Matching a desired minimum direct gap among crystals that contain lutetium

Which of 12 crystals that contain lutetium has a minimum direct gap of 3.851 eV, within 0.200 eV? To find out, the minimum direct gap is calculated with r2SCAN in VASP 6.6.1, one candidate at a time. These calculations started from structures already relaxed with PBE. The following table gives the known mean atomic mass for every candidate.

```
candidate	mean atomic mass (u)
LuAlBi2O6 (P4/mmm)	72
Lu4ZrSe4O4 (C2/m)	90
LuNbO4 (P2_1)	55
LuY2ScO6 (P3m1)	49
LuYAl2O6 (P4/mmm)	41
La3LuO6 (P3m1)	69
Lu2Si2O7 (C2/m)	47
LuBiO3 (P3m1)	86
LaLuSe3 (P2_1/m)	110
CsLuS2O8 (C2/m)	42
Cs2LaLuS4 (C2/m)	88
LuYSc2O6 (P4/mmm)	45
```

The choice is guided by a trend seen in earlier results for crystals that contain lutetium: those with a higher mean atomic mass mostly have a smaller minimum direct gap.

First in line is Cs2LaLuS4, with a calculated minimum direct gap of 2.703 eV. Since the value is below the target, the search moves to a crystal with a lower mean atomic mass, namely LuAlBi2O6 (72 u), which gives 0.481 eV. The result for LuAlBi2O6 does not follow the rule of thumb and ends up further from the target. Clearly the mean atomic mass is not everything, and the search proceeds. Being too low, the result points towards a lower mean atomic mass, so LuYAl2O6 is tried next. Its mean atomic mass is 41 u, and it yields 3.724 eV. With that, the target of 3.851 eV is met within the tolerance, and the search has found its crystal after three runs.